## Finding a target defect formation energy among tellurium vacancies

Goal: among 9 tellurium vacancies, find one with a defect formation energy of 1.475 eV within 0.050 eV. Each candidate is calculated in turn with LDA using CP2K.

Earlier calculations give the outward shift of the neighbours of each candidate:

```
candidate,crystal structure,defect,mean outward shift of neighbours (Å)
BiSb3Te4Se2,Cm,"Te vacancy (site 1 of 4), cell of 29 atoms",-0.147
MoTeSe,Cm,"Te vacancy (site 1 of 4), cell of 23 atoms",-0.087
NiTe2,CdI2 type,"Te vacancy, cell of 26 atoms",0.176
MoTe2,–,"Te vacancy, sheet, cell of 35 atoms",-0.086
Cd3Hg3Te4Se2,Cm,"Te vacancy (next to 3 Cd and 1 Hg), cell of 23 atoms",-0.155
Zn2TeSe,R3m,"Te vacancy, +0.5% biaxial strain in the (0001) plane, cell of 27 atoms",-0.402
Cd2TeSe,P-4m2,"Te vacancy, +2% biaxial strain in the (001) plane, cell of 31 atoms",-0.177
SnTe2,Fd-3m,"Te vacancy, cell of 23 atoms",0.213
BiSb5Te6Se3,Cm,"Te vacancy (site 5 of 6), cell of 44 atoms",-0.113
```

The choice is guided by earlier results for tellurium vacancies: where the outward shift of the neighbours is larger, the defect formation energy is mostly lower.

First up: the Te vacancy in Zn2TeSe, with a defect formation energy of 3.077 eV.

Since the result exceeds the target, the Te vacancy in MoTe2 follows, with a larger outward shift of the neighbours of -0.086 Å, and yields 2.633 eV.

Too high. Turning to a larger outward shift of the neighbours, the next candidate is the Te vacancy in NiTe2 (0.176 Å), which gives 1.506 eV.

With a result matching 1.475 eV, this crystal is the one looked for. It took three runs.